## The search for a given ionisation energy among films that contain tantalum

The question considered here is which of 9 films that contain tantalum reaches an ionisation energy of 4.8 eV to within 0.1 eV. Calculations in Quantum ESPRESSO 7.5 with PBE address it, candidate by candidate.

Earlier calculations provide the band gap for every candidate. These values are collected below.

```
candidate         crystal structure   film  band gap (eV)
TaNO(001)                    P2_1/c  7.7 Å           2.00
NaTaO3(001)                    Pnma  8.3 Å           2.34
LaTaSi2O8(100)                I-4m2  3.5 Å           1.76
Ba2ScTaS6(11-20)                R-3  7.1 Å           1.55
TaIrSi2(100)                 Pmn2_1  4.1 Å           0.18
CaTa2O6(100)               P4_2/mnm  9.8 Å           3.02
TaNbO5(100)                  Pmn2_1  3.9 Å           2.80
TaSiC2(11-20)                P6_3mc  6.4 Å           0.15
ScTaO4(001)                    P2/c  5.2 Å           2.99
```

Among films that contain tantalum, a larger band gap has generally been found to accompany a higher ionisation energy in earlier results. The selection of candidates is guided accordingly.

For Ba2ScTaS6(11-20), the first crystal considered, the ionisation energy comes out as 6.0 eV.

To lower the result, a candidate with a smaller band gap is selected, namely TaIrSi2(100) (0.18 eV). It yields 4.8 eV.

As this value is within the tolerance of the target, the search is concluded, and this crystal is the one sought.